Screening crystals of the Cu3Au type for a target linear thermal expansion coefficient at 300 K

Candidates from 11 crystals of the Cu3Au type are calculated one by one with PBEsol in Quantum ESPRESSO until one has a linear thermal expansion coefficient at 300 K of 21 ×10⁻⁶/K within 1 ×10⁻⁶/K. The table lists the bulk modulus of each candidate from previous calculations.

```
candidate,bulk modulus (GPa)
ZrIr3,298.2
SnPb3,50.1
Pt3Sn,233.3
Au3Pd,182.5
LiGa3,56.3
YPd3,147.1
CaPb3,43.8
HfAl3,110.8
ZrAl3,109.3
ScAl3,91.5
TiRh3,261.1
```

The choice uses the trend found earlier for crystals of the Cu3Au type: a higher bulk modulus mostly comes with a smaller linear thermal expansion coefficient at 300 K. For the first candidate, ScAl3, the linear thermal expansion coefficient at 300 K is 13 ×10⁻⁶/K. Too low. The next candidate has a lower bulk modulus: CaPb3, at 43.8 GPa, gives 21 ×10⁻⁶/K. This is the crystal sought, and the search ends.